### Worked solution: matching the change in volume per atom of Mg3Ag2P2S (P4/mmm) by choice of pressure

Here I determine the pressure at which Mg3Ag2P2S (P4/mmm) reaches a change in volume per atom of -10.663 %, within 0.400 %, by calculation with PBEsol in VASP. For the calculations, I am limited to 4, 8, 12 and 16 GPa.

I start at 8 GPa, which gives -7.832 %. The value is above the target. To learn which direction lowers it, I run a second point at 4 GPa and get -4.336 %. A straight line through the last two runs reaches the target at about 11.2 GPa. The nearest available setting is 12 GPa, which gives -10.755 %. This is within the tolerance, so the search ends here after three runs.